The aim was to find the strain along [001] under uniaxial stress at which the transverse strain of ScGeSbSe4 (I-4m2) reached −0.084 %, within 0.020 %. This was answered with r2SCAN calculations in the unnamed code. The set of settings was fixed in advance at -2.4, -1.2, +1.2 and +2.4 %, so runs could be made at these values only.

The search began at −1.2 %, which gave 0.091 %. So far the value had been too high. It is known that a crystal that is stretched in one direction usually shrinks across it. On that basis +2.4 % was chosen next, and it gave −0.173 %. From the last two runs, a linear estimate pointed to about +1.2 %. At +1.2 %, the nearest setting available, the result was −0.087 %. The value lay within the tolerance, which ended the search.

Each run described above appears below, in the order in which it was made.

| strain (%) | transverse strain (%) |
|---|---|
| −1.2 | 0.091 |
| 2.4 | −0.173 |
| 1.2 | −0.087 |